Determination of the strain along [010] under uniaxial stress that gives LuTaO4 (P2/c) the required effective hole mass

The strain along [010] under uniaxial stress is varied until the effective hole mass of LuTaO4 (P2/c) equals 2.116 mₑ to within 0.030 mₑ. Each run is a calculation with PBE in CP2K 2026.2. Prior to these calculations, all structures were relaxed with PBEsol. Calculations are available only at the following settings: -1, 0, +1 and +2 %.

An initial calculation at 0 % yields 1.973 mₑ. As the value is too low and its dependence on the setting is not yet known, the next run is made at +2 %, with the result 2.480 mₑ. A straight line through the last two runs reaches the target at about +0.6 %. The nearest available setting is +1 %, which gives 2.135 mₑ. As this lies within the tolerance, the search terminates here.